At which strain along a shortest lattice vector under uniaxial stress does Ge2TeSe (single layer) have a minimum direct gap of 0.67 eV? A deviation of up to 0.01 eV is accepted. The search uses LDA calculations run in GPAW. Calculations can be performed at -1.5, 0, +1.5 and +3 % and at no other setting.

The first setting is +1.5 %. It yields 0.71 eV. This is above the target. A second point is needed to see the trend. It is taken at -1.5 % and gives 0.64 eV.

A linear estimate from the last two runs gives about -0.2 %. The closest setting available is 0 %. The run there gives 0.67 eV. This matches the target of 0.67 eV closely enough. The search ends.

The following table gives every run described so far. The rows follow the order in which the runs were made.

\begin{tabular}{lr}
\hline
strain (\%) & minimum direct gap (eV) \\
\hline
1.5 & 0.71 \\
-1.5 & 0.64 \\
0 & 0.67 \\
\hline
\end{tabular}